### Adjusting biaxial strain in the (0001) plane to reach a target density in SrZrAg2Sn2 (R3m)

For SrZrAg2Sn2 (R3m), the biaxial strain in the (0001) plane is varied until the density comes to 6.990 g/cm³ within 0.010 g/cm³, with each run calculated by PBEsol in ABINIT. For now, the runs are limited to the settings -1.6, -0.8, 0, +0.8 and +1.6 %.

Starting at +1.6 %, the calculation gives 6.933 g/cm³. So far the result is too low. It is known that stretching a crystal usually lowers its density. Following this, the search moves to 0 % and obtains 7.032 g/cm³.

A straight line through the last two runs reaches the target at about +0.68 %. The nearest available setting is +0.8 %, which gives 6.984 g/cm³. This lies within the tolerance, so the search ends here.